Setting the formation energy of In4Sb3As (P-43m) through adjustment of the share of In replaced by Al

For In4Sb3As (P-43m), the share of In replaced by Al is sought at which the formation energy equals -0.31 eV/atom within 0.01 eV/atom. The search uses r2SCAN as implemented in the unnamed plane-wave code. Only the settings 0, 25, 50, 75 and 100 % are available for these runs.

The search begins at 0 %, where the value is -0.26 eV/atom. The first run was made at one end of the range of settings, and its value came out too high. Only settings on one side of it therefore remain, so 50 % was run next, giving -0.29 eV/atom. A straight line through the last two runs reaches the target at about 83 %. The nearest available setting is 75 %, which gives -0.31 eV/atom. The target is reached to within tolerance, and the search ends.